Task: find the pressure at which BaTiO3 (cubic perovskite) has a change in volume per atom of -6.3 % (tolerance 0.3 %). Method: PET-OMat-S, in UPET. Runs can be made only at 4, 8, 12 and 16 GPa.

First result, at 4 GPa, is -2.3 %. Since the first run already sat at an end of the range and came out too high, every remaining candidate lies on one side of it. Next: 8 GPa. Result: -4.4 %.

Estimate (straight line, last two runs): 11.6 GPa. Available setting closest to it: 12 GPa, with -6.3 %. This is within the tolerance, and the search ends.